Identifying a crystal with the required transverse speed of sound from among crystals that contain silicon

The task is to find which of 10 crystals that contain silicon has a transverse speed of sound of 2.665 km/s, to within 0.100 km/s. The transverse speed of sound is calculated for one candidate at a time with r2SCAN in the unnamed code. Previous calculations provide the volume per atom for each candidate, as follows.

| candidate | structure | volume per atom (Å³) |
|---|---|---|
| TiSiO4 | Cmmm | 9.1 |
| Si3Ge | R3m | 20.7 |
| SiO2 | P3_121 | 12.6 |
| ZrSi3O8 | P2/m | 9.0 |
| Si9Ge2Sn | Cm | 21.6 |
| MgSiSbAs | I2_12_12_1 | 26.6 |
| AgSi2P3 | Cm | 19.4 |
| TiPtRuSi2 | I-4m2 | 15.1 |
| SiGeSn2O8 | Cmm2 | 10.2 |
| TiVSi4 | F222 | 13.2 |

In crystals that contain silicon, earlier calculations show the transverse speed of sound tending to be lower when the volume per atom is larger. Candidates are chosen with this in mind.

The first calculation, for SiGeSn2O8, yields 4.528 km/s.

Since the value is too high, the search moves to a larger volume per atom and takes AgSi2P3 (19.4 Å³), which yields 3.524 km/s.

The value exceeds the target. We therefore moved to Si9Ge2Sn, whose volume per atom is larger at 21.6 Å³, and obtained 4.305 km/s.

Si9Ge2Sn departs from the rule of thumb, its result lying further from the target, so the volume per atom alone is an imperfect guide. Being too high, this points towards a larger volume per atom. The candidate MgSiSbAs, with a volume per atom of 26.6 Å³, gives 2.629 km/s.

That matches the target of 2.665 km/s, so this is the crystal being looked for.